It was to be determined which of 12 films with (110) faces has an electron affinity of 4.078 eV within 0.100 eV. Candidates were calculated one after the other using VASP at the SCAN level. The calculations were based on structures relaxed in advance with r2SCAN.

From earlier calculations, the following values of band gap are available for the candidates.

| candidate | crystal structure | film | band gap (eV) |
|---|---|---|---|
| ZrCoBi(110) | half-Heusler | 11.0 Å | 0.247 |
| Si3Ge(110) | Pmma | 4.1 Å, H-capped | 2.908 |
| Si2N2O(110) | Cmc2_1 | 18.9 Å | 4.273 |
| Mg2C(110) | antifluorite | 11.5 Å | 0.720 |
| PaYO4(110) | I4_1/amd | 7.5 Å | 3.325 |
| SrS(110) | rock salt | 12.7 Å | 2.563 |
| CdS(110) | zinc blende | 8.2 Å | 2.037 |
| AlSb(110) | zinc blende | 6.6 Å | 0.219 |
| Cd2Sn3O8(110) | C2/m | 10.9 Å | 1.438 |
| TlCuSe2(110) | I-42d | 8.3 Å | 0.251 |
| CdSnAs2(110) | I-42d | 8.6 Å | 0.776 |
| SrTe(110) | rock salt | 11.9 Å | 1.774 |

Earlier results for films with (110) faces show that those with a larger band gap mostly have a smaller electron affinity. This is used to guide the choice of candidates.

The search was started with Mg2C(110). Its electron affinity was found to be 3.375 eV. The value falls short of the target. Accordingly, AlSb(110), whose band gap is smaller at 0.219 eV, was calculated next and yielded 4.912 eV. A linear estimate from the last two results indicated a band gap of about 0.491 eV. The nearest remaining candidate, TlCuSe2(110) (0.251 eV), yielded 4.811 eV. The search was stopped after three runs. As follows from the results collected and the rule applied, the wanted crystal should have a band gap between 0.251 eV and 0.720 eV. No candidate in this interval remains to be tried. Of the values obtained, 3.375 eV for Mg2C(110) came closest to 4.078 eV.